The question was which of 9 crystals that contain carbon has a density of states near the Fermi level of 0.33 states/eV per atom, within 0.01 states/eV per atom. I calculated the density of states near the Fermi level one candidate at a time with revPBE in ABINIT 10.8.3. Relaxation of the structures was done earlier, with r2SCAN. The mean atomic mass was already known for every candidate, as listed below.

```
candidate        mean atomic mass (u)
SiC (rock salt)                    20
WSiC2 (P6_3mc)                     59
Si2Ge2SnC (Cm)                     55
TiWCN (R3m)                        64
SiC (NiAs type)                    20
Si4GeC3 (P-4m2)                    28
TiMoCN (R3m)                       42
GePb4C3 (P-4m2)                   117
Hf3Ta3C4 (P3m1)                   113
```

Among crystals that contain carbon, a higher mean atomic mass has mostly gone with a higher density of states near the Fermi level in earlier results. That steered which candidate I picked next. The first candidate was Si4GeC3, and its density of states near the Fermi level came out as 0.18 states/eV per atom. Too low, so I picked TiWCN, whose mean atomic mass of 64 u is higher. Its result was 0.34 states/eV per atom. This one fits, and the search ended after two runs.